A target transverse speed of sound among crystals with the zinc-blende structure

Among 10 crystals with the zinc-blende structure, a crystal with a transverse speed of sound of 4.5 km/s within 0.1 km/s is sought. The transverse speed of sound is calculated for one candidate at a time, with MACE-MPA-0 in MACE 0.3.16. Values of volume per atom from earlier calculations are available for all candidates. They are given below.

| candidate | volume per atom (Å³) |
|---|---|
| BSb | 18.62 |
| BAs | 13.88 |
| SiGe | 21.70 |
| InN | 16.21 |
| AlN | 10.71 |
| ZnO | 12.43 |
| HgO | 18.73 |
| GeC | 12.36 |
| InAs | 29.72 |
| CdO | 17.08 |

Earlier results for crystals with the zinc-blende structure show that those with a larger volume per atom mostly have a lower transverse speed of sound. For crystals with the zinc-blende structure, this is used to guide the choice. A value of 2.7 km/s is calculated for the first candidate, InN. A smaller volume per atom is sought because the last value is too low. The candidate AlN (10.71 Å³) is taken and gives 6.0 km/s. From a straight line through the two most recent points, a volume per atom of about 13.21 Å³ is expected to meet the target. Among those left, BAs (13.88 Å³) is nearest, and its result is 3.9 km/s. A linear estimate from the last two results places the target at a volume per atom near 12.97 Å³. The closest remaining candidate is ZnO, at 12.43 Å³, which yields 2.8 km/s. Contrary to the rule of thumb, the value for ZnO lies further from the target. The volume per atom is therefore not the only factor, and the search goes on. With the result too low, GeC is calculated next, as its volume per atom of 12.36 Å³ is smaller. The value obtained is 4.5 km/s. The crystal sought is thereby found, and no further candidates are examined.